For In2CuAgSe2S2 (P-4), we look for the biaxial strain in the (100) plane that gives a strain normal to the plane of 1.709 %, to within 0.200 %. Each run is a PBE calculation in GPAW. We can carry out runs at -1.6, -0.8, +0.8 and +1.6 % and at no other settings.

At +1.6 %, the starting point, the result is -2.271 %. So far the value is too low. Physics gives a clear hint here: a crystal that is stretched in a plane usually gets thinner across it. Following that hint, we move to +0.8 % and obtain -1.136 %. We moved in the right direction, but too little. The next run, further on at -0.8 %, gives 1.096 %. By a straight-line estimate from the two latest runs, we need about -1.24 %. The closest setting is -1.6 %, which gives 2.178 %. No available setting meets the tolerance. The neighbours -1.6 % and -0.8 % bracket 1.709 %, yet both miss it by too much. The best we can offer is -1.6 %, which gives 2.178 %. Interpolating linearly between them puts the target at roughly -1.25 %.